Setting the volume per atom of BeTe (zinc blende) by varying the strain along [111] under uniaxial stress

At which strain along [111] under uniaxial stress does the volume per atom of BeTe (zinc blende) reach 22.25 Å³, within 0.03 Å³? Runs with PBEsol in VASP answer this. Only the settings -2, -1, 0, +1 and +2 % are available for calculation, and no values in between can be run.

The search begins at 0 %, with a result of 22.10 Å³.

It is known that stretching a crystal usually gives it more volume. Because the current value is too low, the next run used +1 % and obtained 22.24 Å³.

That result is within the tolerance, and the search stops after two runs.